This section seeks, among 9 crystals that contain magnesium, a crystal whose maximum zone-centre phonon frequency without LO shift equals 185.8 cm⁻¹ to within 20.0 cm⁻¹, with each candidate calculated in turn using PBE as implemented in VASP.

For each of the candidates, the mean nearest-neighbour distance is known from previous calculations, as summarised in the table that follows.

| candidate | structure | mean nearest-neighbour distance (Å) |
|---|---|---|
| MgScGaO4 | R3m | 1.99 |
| MgSiO3 | R-3 | 1.83 |
| Mg3Sn2O5 | Immm | 2.10 |
| Mg2TiSnO6 | R3 | 1.99 |
| Mg4ZrSiO8 | C2/m | 1.92 |
| MgCu3 | Cmmm | 2.63 |
| MgCdAg2 | Heusler | 2.91 |
| MgZnBr4 | Cmmm | 2.60 |
| MgCuSn | half-Heusler | 2.71 |

Previous results for crystals that contain magnesium suggest an opposing trend: where the mean nearest-neighbour distance is larger, the maximum zone-centre phonon frequency without LO shift is mostly lower, and the search draws on this. The search begins with Mg4ZrSiO8, whose maximum zone-centre phonon frequency without LO shift comes out as 704.4 cm⁻¹. Because the value exceeds the target, MgCdAg2 is tried next, since its mean nearest-neighbour distance of 2.91 Å is larger. It returns 196.5 cm⁻¹. This crystal thus meets the target of 185.8 cm⁻¹, which concludes the search.